For Al3Cu2Ir (Cmmm), the biaxial strain in the (001) plane was sought at which the density equalled 8.530 g/cm³ to within 0.010 g/cm³. All runs used LDA in SIESTA. Runs were restricted to 0, +1.2, +2.4 and +3.6 %.

A first calculation at 0 % returned 8.700 g/cm³.

Because stretching a crystal usually lowers its density, and because the value so far was too high, the search continued with +2.4 %. This run gave 8.536 g/cm³. This satisfied the target value, 8.530 g/cm³, within the tolerance. The search was stopped after two runs.